Reaching a chosen volume per atom in Sr2TaFeO6 (P4/mmm) by adjusting the strain along [100] under uniaxial stress

At which strain along [100] under uniaxial stress does Sr2TaFeO6 (P4/mmm) attain a volume per atom of 12.811 Å³, within 0.005 Å³? r2SCAN calculations in VASP address this. Runs are available at 0, +0.5, +1 and +1.5 % and at no intermediate values.

Initially, at 0 %, the value is 12.710 Å³. Because stretching a crystal usually gives it more volume, a result that is too low points to +1 % as the next setting. This run gives 12.774 Å³. Linear estimation from the last two points suggests about +1.58 %, so +1.5 % is run next, yielding 12.808 Å³. Agreement with the target of 12.811 Å³ is within the tolerance, which concludes the search after three runs.